**Matching a wanted density with one of the crystals that contain copper**

Which of 12 crystals that contain copper has a density of 5.6 g/cm³, within 0.1 g/cm³? We calculate the density for one candidate at a time, with MACE-MPA-0+D3(BJ) in MACE.

For guidance we use the mean atomic mass, which is known for all candidates:

```
candidate          mean atomic mass (u)
Y2Cu2SeSO2 (Imma)                  56.0
CuSiAsS (R3m)                      49.7
InCuSeS (Cc)                       72.3
CuSiO3 (Ibam)                      27.9
NbCu3S4 (P-43m)                    51.5
ScCuBr4 (C2/m)                     71.4
TlCu7O4 (P2/m)                     59.4
ScGaCu2O4 (P-3m1)                  38.2
AlCuS2 (R-3m)                      38.7
InCuO2 (P6_3/mmc)                  52.6
LaCuO2 (R-3m)                      58.6
NbCu3Te2S2 (Cmm2)                  75.4
```

Earlier results for crystals that contain copper show that those with a higher mean atomic mass mostly have a higher density. We use this to guide the choice.

1. The first candidate is ScGaCu2O4, with a density of 5.2 g/cm³.
2. The result is below the target, so we move to a higher mean atomic mass. The crystal AlCuS2, at 38.7 u, gives 3.6 g/cm³.
3. Against the rule of thumb, AlCuS2 took us away from the target. The mean atomic mass alone does not decide the result, so the search goes on. Since the value is too low, the next candidate has a higher mean atomic mass: ScCuBr4 with 71.4 u, giving 4.5 g/cm³.
4. Too low. We pick a crystal with a higher mean atomic mass, NbCu3Te2S2 (75.4 u), and get 5.6 g/cm³.

That matches 5.6 g/cm³ closely enough, and we have found our crystal.